Which of 9 crystals that contain platinum has a density of states near the Fermi level of 0.253 states/eV per atom, within 0.060 states/eV per atom? Candidates are calculated one by one with LDA in Elk 10.4.9. All structures were relaxed with PBEsol before these calculations. Candidates with their known mean atomic mass:

| candidate | structure | mean atomic mass (u) |
|---|---|---|
| PtRu | R-3m | 148 |
| Ag2Pt | CdI2 type | 137 |
| HfPt | CsCl type | 187 |
| LuPt5 | P6/mmm | 192 |
| Pt3Rh | Cmmm | 172 |
| PtRh | R-3m | 149 |
| Al2PtRh | P4/mmm | 88 |
| PtSnTe2S2 | P2/m | 106 |
| LiAl2Pt | Heusler | 64 |

Among crystals that contain platinum, earlier results link a higher mean atomic mass to a higher density of states near the Fermi level in most cases. The search uses this to pick the next candidate.

Run 1, Ag2Pt: 0.349 states/eV per atom. This is too high, so a crystal with a lower mean atomic mass comes next: PtSnTe2S2, whose mean atomic mass is 106 u. It gives 0.246 states/eV per atom. The result is close enough to 0.253 states/eV per atom, so this crystal is the one. Search finished.